## Tuning the energy above the undeformed crystal of GaN (wurtzite) by isotropic strain

For GaN (wurtzite) we search for the isotropic strain that gives an energy above the undeformed crystal of 63 meV/atom within 3 meV/atom. Each run is an LDA calculation in the unnamed plane-wave code. The setup allows runs at -3, -2.4, -1.2 and -0.6 % and at nothing in between.

Our first setting is -0.6 %. It gives 2 meV/atom. The current result is too low. It helps to recall that the energy rises as the crystal is deformed further. Following that, we moved to -1.2 %, with a result of 9 meV/atom. We moved in the right direction, just not far enough. The next run is at -2.4 %, further on, and gives 39 meV/atom. The last step went the right way but not far enough, so we go further, to -3 %. It gives 63 meV/atom. That is close enough to 63 meV/atom to count, so the search ends after four runs.